The task is to find, among 13 crystals that contain barium, one whose formation energy is -3.20 eV/atom to within 0.10 eV/atom. Each candidate is calculated in turn with PBEsol in SIESTA.

For each candidate, the volume per atom is available from earlier calculations, as listed here.

<table>
<tr><th>candidate</th><th>volume per atom (Å³)</th></tr>
<tr><td>Ba2HfO4 (I4/mmm)</td><td>16.43</td></tr>
<tr><td>BaMgAl3 (I-4m2)</td><td>24.53</td></tr>
<tr><td>BaGaSn4 (P3m1)</td><td>28.40</td></tr>
<tr><td>Ba2PbBiO6 (C2/m)</td><td>16.46</td></tr>
<tr><td>Cs4Ba3Na5 (Amm2)</td><td>57.15</td></tr>
<tr><td>Ba4PbO5 (I4/mmm)</td><td>20.26</td></tr>
<tr><td>BaSrTa2O6 (Fm-3m)</td><td>13.25</td></tr>
<tr><td>Ba3GeO (Pm-3m)</td><td>30.23</td></tr>
<tr><td>BaCuPbO4 (I4mm)</td><td>13.68</td></tr>
<tr><td>Cs4BaNa7 (P-3m1)</td><td>54.00</td></tr>
<tr><td>BaTa2PbO6 (P4/mmm)</td><td>13.38</td></tr>
<tr><td>Ba2TiPbO6 (P4/mmm)</td><td>14.34</td></tr>
<tr><td>BaSrO4 (C2/m)</td><td>18.95</td></tr>
</table>

For crystals that contain barium, earlier results suggest that the formation energy tends to be higher when the volume per atom is larger. We let this guide the search. The first candidate is BaMgAl3, and its formation energy comes out as -0.24 eV/atom. Too high. We therefore choose BaSrTa2O6, whose volume per atom is smaller (13.25 Å³), and find -3.14 eV/atom. We can stop here, since BaSrTa2O6 gives -3.14 eV/atom, close enough to the target of -3.20 eV/atom.